# Which biaxial strain in the (001) plane gives Ge2N2O (Cmc2_1) the required density

PBEsol calculations in Quantum ESPRESSO locate the biaxial strain in the (001) plane that gives Ge2N2O (Cmc2_1) a density of 4.55 g/cm³, within 0.01 g/cm³. We can run calculations only at -0.5, 0, +0.5 and +1 %.

We start at 0 % and obtain 4.53 g/cm³.

The current result is too low, and stretching a crystal usually lowers its density. The search therefore tries -0.5 % next and obtains 4.58 g/cm³. No setting meets the tolerance. The target of 4.55 g/cm³ lies between the results for the neighbouring settings -0.5 % and 0 %, but neither result comes close enough. The nearer one is 0 %, with 4.53 g/cm³, and a straight line between the two results reaches the target at about -0.20 %.